We search 13 crystals that contain caesium for a band gap of 1.494 eV, within 0.200 eV. Each candidate needs its own calculation. These use HSE06 in VASP. The structures used here come from an earlier relaxation with PBEsol.

We already have the mean atomic mass of each candidate. The table shows these values.

```
candidate            structure  mean atomic mass (u)
Cs2LiScCl6                R-3m                  53.0
Cs2HgS2                   Pbam                 106.1
Cs2Ga2Br3Cl3              Fmm2                  75.1
Cs2HfF6                  P-3m1                  62.0
CsGeCl3                    R3m                  62.4
Cs2TiAg2Te4           P4_2/mcm                 115.5
Cs2PtF6                  Fm-3m                  63.9
Cs2AgBiBr6               Fm-3m                 106.2
Cs4Au6S5                  P31m                 124.9
CsMgCl3               P6_3/mmc                  52.7
Cs4SnTe3S                  R3m                 118.4
CsCdCl3       cubic perovskite                  70.3
Cs2IrCl6                 Fm-3m                  74.5
```

The choice is guided by earlier results for crystals that contain caesium. In those, the mean atomic mass and the band gap mostly move in opposite directions. A higher mean atomic mass therefore points to a smaller band gap. We start with Cs2AgBiBr6. The result is 2.050 eV. We are above the target. Next is Cs2TiAg2Te4, with a higher mean atomic mass of 115.5 u. Its result is 1.515 eV. This is the crystal we were looking for. The search stops here.